Our question is this: which pressure brings the volume per atom of Ge2TeSe (P4/mmm) to 23.26 Å³, to within 0.04 Å³? To find out, we run calculations with AM05 in VASP. For this question, the runs are limited to 0, 0.5, 1, 1.5 and 2 GPa. Other settings cannot be computed here.

At 0 GPa, the first calculation gives 23.82 Å³. The current result is too high. We can use what we know, namely that pressure lowers the volume per atom, to pick 0.5 GPa as the next setting. It gives 23.62 Å³. Following a straight line through the last two runs, the target should be at about 1.40 GPa. So we try 1.5 GPa, the nearest available setting, and get 23.24 Å³. That is close enough to the target of 23.26 Å³, so the search stops here after three runs.

Here are all the runs from this walkthrough, shown in the order we ran them.

```
pressure (GPa)	volume per atom (Å³)
0	23.82
0.5	23.62
1.5	23.24
```